At what share of In replaced by B is the density of InP (zinc blende) 4.762 g/cm³, to within 0.030 g/cm³? We find out with PBEsol calculations in VASP. Runs are possible only at 0, 25, 50, 75 and 100 %.

We start at 50 % and get 4.447 g/cm³. The result falls short of the target. With one run the direction is unknown, so the next run uses 75 %, which gives 3.853 g/cm³. The linear estimate from the last two runs is about 37 %. We run at 25 %, the closest available setting, and get 4.698 g/cm³. The step moves toward the target but stops short, so we go further, to 0 %, and obtain 4.769 g/cm³. The result is close enough to the target of 4.762 g/cm³. The search stops here.